Finding the biaxial strain in the (0001) plane that gives GaGe2SbTe5 (P3m1) the wanted density

The question is simple to state: what biaxial strain in the (0001) plane gives GaGe2SbTe5 (P3m1) a density of 6.47 g/cm³, to within 0.01 g/cm³? Calculations with PBE+rVV10L in VASP provide the answer. For this question, I am limited to -2, -1, 0, +1 and +2 %.

At 0 % the calculation gives 6.34 g/cm³. My result is too low at this point. Since stretching a crystal usually lowers its density, the next setting should be -1 %. It gives 6.40 g/cm³. Fitting a straight line through the two latest runs, I estimate -2.2 %. At -2 %, the closest setting available, the value is 6.47 g/cm³. This result lies within the tolerance of the target value, so no further run is needed.

I collect every run described above in the following table, in the order in which they were made.

```
strain (%)  density (g/cm³)
0                      6.34
-1                     6.40
-2                     6.47
```